We search for the biaxial strain in the (111) plane at which the mean nearest-neighbour distance of CdS (zinc blende) equals 2.5141 Å within 0.0006 Å, using Stillinger-Weber in LAMMPS. Runs can only be done at -0.75, 0, +0.75 and +1.5 %. Nothing in between is available.

A first run at +1.5 % gives a value of 2.5269 Å.

The value so far is too high. Since stretching a crystal usually moves its atoms apart, the next run moves to +0.75 %, which gives 2.5267 Å.

Right direction, but too short a step. The run at 0 %, further on, yields 2.5266 Å.

Not far enough yet, so the search moves on to -0.75 %, which gives 2.5139 Å.

The target of 2.5141 Å is met within the tolerance, and the search finishes after four runs.